## Matching a desired maximum zone-centre phonon frequency without LO shift within crystals that contain lanthanum

This search goes through 17 crystals that contain lanthanum to find a maximum zone-centre phonon frequency without LO shift of 516 cm⁻¹ within 20 cm⁻¹. The calculations use PET-OMat-S in UPET, one candidate at a time. Previous calculations give the bulk modulus of all candidates. They are shown in the following table.

| candidate | structure | bulk modulus (GPa) |
|---|---|---|
| La2Ga4NiPd | Amm2 | 80 |
| La2Pb | P6_3/mmc | 45 |
| LaHfTaO6 | P312 | 135 |
| La2Sc2InN5 | C2/m | 130 |
| LaNiSb | half-Heusler | 82 |
| La2SnPbS6 | P2_1/c | 52 |
| Li2La2Si2Pb | Cmc2_1 | 54 |
| LaVSO2 | P4/mmm | 125 |
| LaY2 | P-6m2 | 32 |
| La2Sn | P6_3/mmc | 46 |
| LaTiAl4 | P6/mmm | 74 |
| NaLaNi4Si2 | P-6m2 | 69 |
| LaCu2 | P6/mmm | 68 |
| KLaTeS | R3m | 29 |
| La3AlGe | Pm-3m | 35 |
| LaZnAg | P-6m2 | 50 |
| SrLaFe2O5 | P4/mmm | 114 |

Earlier results for crystals that contain lanthanum show that those with a higher bulk modulus mostly have a higher maximum zone-centre phonon frequency without LO shift. This guides the choice among the candidates.

For LaNiSb, the first candidate, the maximum zone-centre phonon frequency without LO shift is 154 cm⁻¹.

Since the value is too low, LaHfTaO6 is taken next for its higher bulk modulus of 135 GPa. The result is 714 cm⁻¹.

The last two results, joined by a straight line, point to a bulk modulus of about 116 GPa. SrLaFe2O5 is nearest among those left (114 GPa) and gives 504 cm⁻¹.

The crystal therefore meets the target. No further candidates were examined.